### Worked solution: matching the effective hole mass of GaN (wurtzite) by choice of biaxial strain in the (0001) plane

Here I determine the biaxial strain in the (0001) plane at which GaN (wurtzite) reaches an effective hole mass of 0.428 mₑ, within 0.004 mₑ, by calculation with PBE in the unnamed code. The settings available to me are -1.5, -0.75, 0, +0.75 and +1.5 %, and nothing in between.

A first run at 0 % yields 0.381 mₑ. This is too low, and one run does not tell me which way to go, so I try -0.75 %. It gives 0.418 mₑ. That moved toward the target but fell short. I continue to -1.5 % and get 0.430 mₑ. That is close enough to the target of 0.428 mₑ, and I stop. For exactly 0.428 mₑ, interpolation between my runs gives about -1.375 %.